**Looking through crystals that contain palladium for a given formation energy**

Which of these 13 crystals that contain palladium has a formation energy of -0.38 eV/atom, within 0.08 eV/atom? I answered this with LDA calculations in SIESTA 5.4.2, one candidate after another. I list the mean nearest-neighbour distance of each candidate here, as known from earlier calculations.

| candidate | structure | mean nearest-neighbour distance (Å) |
|---|---|---|
| NiPdPt2Ge4 | Pm | 2.4341 |
| MgV3Cu3Pd | P4mm | 2.5383 |
| VPd2 | Immm | 2.6418 |
| Sr2MgPdO4 | P4/mmm | 2.0646 |
| NiPd3 | Cu3Au type | 2.6551 |
| NiPd2RuSi4 | Pm | 2.3605 |
| Al2AuPd | Heusler | 2.6651 |
| Ni2PdPtSi4 | Pm | 2.3054 |
| BaPdO2 | P4/mmm | 2.2010 |
| CoHgPd2O4 | C2/m | 1.9214 |
| V3InCu3Pd | P4mm | 2.5540 |
| PdPtSi2 | Pmc2_1 | 2.4197 |
| NiPd | R-3m | 2.5596 |

Among crystals that contain palladium, a larger mean nearest-neighbour distance has mostly gone with a higher formation energy in earlier results, so I let that guide which candidate to try.

The first candidate is Sr2MgPdO4, and its formation energy comes out as -2.08 eV/atom. That is too low, so I take a crystal with a larger mean nearest-neighbour distance: VPd2, with 2.6418 Å. It gives -0.32 eV/atom. This crystal meets the target within the tolerance, and I stopped after two runs.